### Searching among crystals of three elements for a crystal with a prescribed transverse speed of sound

In this protocol the transverse speed of sound of 11 crystals of three elements is calculated one crystal after the other with PBEsol in the unnamed code until one of them reaches 3.304 km/s within 0.200 km/s. The table below gives the known mean atomic mass of all candidates.

```
candidate         mean atomic mass (u)
Mg3CdTe4 (Pm)                       87
WGeC2 (P3m1)                        70
SnSiO4 (P-42_1m)                    35
HfSiO4 (Pmn2_1)                     45
GaInP2 (P-4m2)                      62
NiPtGe (P4/nmm)                    109
Al2SiO5 (Cmcm)                      20
AgSbS2 (R3m)                        73
AlHO2 (Pa-3)                        15
TiVGe (P-62m)                       57
Pd3PtSi4 (Pm)                       78
```

Among crystals of three elements, a higher mean atomic mass has in earlier results mostly gone together with a lower transverse speed of sound. The search uses this to decide which candidate to try.

The first candidate is Mg3CdTe4, for which the transverse speed of sound comes out as 1.645 km/s.

The result is below the target, so we continue with TiVGe, a candidate with a lower mean atomic mass (57 u), and obtain 3.205 km/s.

Since the value falls inside the tolerance, the search ends here with this crystal as the one sought.